Searching over the biaxial strain in the (001) plane for a target density in AlGa5As6 (C222)

We wish to determine the biaxial strain in the (001) plane that brings the density of AlGa5As6 (C222) to 4.72 g/cm³, to within 0.01 g/cm³. The calculations are made in GPAW with PBE. Only the settings -2, -1, 0, +1 and +2 % are available for the calculations.

A first calculation is made at -2 %. The result is 4.88 g/cm³. The current value is too high. From physics we expect the following: stretching a crystal usually lowers its density. Following this, we continue with 0 % and obtain 4.77 g/cm³. Assuming a straight line through the two most recent points, we expect the target at about +0.9 %. The run at +1 %, the nearest available setting, gives 4.72 g/cm³. The result meets the target of 4.72 g/cm³ within the tolerance, and no further runs are needed.